Using r2SCAN in the unnamed plane-wave code, runs at several settings of pressure are made until the volume per atom of Al3CoNiCu (Cmcm) lies within 0.03 Å³ of 11.59 Å³. Only the following settings are available: 0, 3, 6 and 9 GPa.

A first calculation at 0 GPa yields 12.17 Å³. The value so far is too high. Since pressure lowers the volume per atom, the next setting is 3 GPa, which gives 11.95 Å³. From the last two runs, a linear estimate gives about 7.9 GPa. Of the settings available, 9 GPa is nearest: 11.57 Å³. This is within the tolerance, so the search ends here.

Listed below, in order of execution, are the runs described so far.

| pressure (GPa) | volume per atom (Å³) |
|---|---|
| 0 | 12.17 |
| 3 | 11.95 |
| 9 | 11.57 |